For BSb (zinc blende), where does the volume per atom hit 15.57 Å³, to within 0.20 Å³, as we vary the share of Sb replaced by As? We find out with PBEsol in Quantum ESPRESSO. Now, runs can be done at 0, 25, 50, 75 and 100 %, but not at any other setting.

We start at 0 %, which gives 17.83 Å³. The first run lay at the limit of the available settings, and its value is too high. Of the settings left, 25 % is taken next. The result is 16.74 Å³. The linear estimate from the last two runs is about 52 %. We take 50 %, as close as we can get, which gives 15.69 Å³. This lands close enough to 15.57 Å³, so we are done after three runs.